# The band gap of crystals that contain silicon: a targeted search

The question is which of 10 crystals that contain silicon has a band gap of 1.37 eV, within 0.10 eV. We calculate the band gap for one candidate at a time, with SCAN+rVV10 in VASP 6.6.1. All structures come from a preceding relaxation carried out with HSE06. Each candidate is listed below with its mean atomic mass, which is known in advance.

| candidate | mean atomic mass (u) |
|---|---|
| ZnSiO3 (R3c) | 28 |
| MgSiO3 (Cmcm) | 20 |
| Zn4SiGe3O12 (R3) | 35 |
| Li2HgSiSe4 (Ama2) | 70 |
| Li2HgSiSe4 (I-4) | 70 |
| SiTe2 (P4_12_12) | 94 |
| Si3GeC2 (Cmc2_1) | 30 |
| Li2HgSiSe4 (I-42m) | 70 |
| Zn4Si3GeO12 (R3) | 31 |
| CdSiN2 (Pna2_1) | 42 |

To guide the choice, we rely on a trend seen in earlier results for crystals that contain silicon: where the mean atomic mass is higher, the band gap is mostly smaller.

Run 1: MgSiO3, which gives 5.98 eV.

Too high. The next candidate should have a higher mean atomic mass, so we take Li2HgSiSe4 (Ama2), whose mean atomic mass is 70 u. Result: 1.36 eV.

This crystal is therefore the one we were looking for, and the search ends after two runs.